**Workflow record: volume per atom of BP (wurtzite) controlled by pressure**

The aim was to find the pressure at which the volume per atom of BP (wurtzite) reached 11.1 Å³, within 0.1 Å³. Calculations with PBEsol in VASP were used to answer this. The workflow allowed runs at 0, 4, 8 and 16 GPa and at no other settings.

Starting at 0 GPa, the calculated value was 11.5 Å³.

The run left the value too high. As pressure lowers the volume per atom, the setting was moved to 4 GPa, and the result was 11.3 Å³.

Following a straight line through the last two points, the target was expected at about 8.0 GPa. The next run, at 8 GPa, gave 11.1 Å³.

The tolerance was met at this point, and the search ended.